Calculations with PBE+D3(BJ) in VASP 6.6.1 are used to find a suitable pressure for InN (wurtzite). The target is a volume per atom of 15.40 Å³. The tolerance is 0.03 Å³. Calculations are restricted to the settings 0, 1.5, 3 and 4.5 GPa.

The search starts at 0 GPa. The result is 15.75 Å³. The current value is too high. It is known that pressure lowers the volume per atom. The search therefore moves to 3 GPa, which gives 15.41 Å³. This meets the tolerance. The workflow ends the search.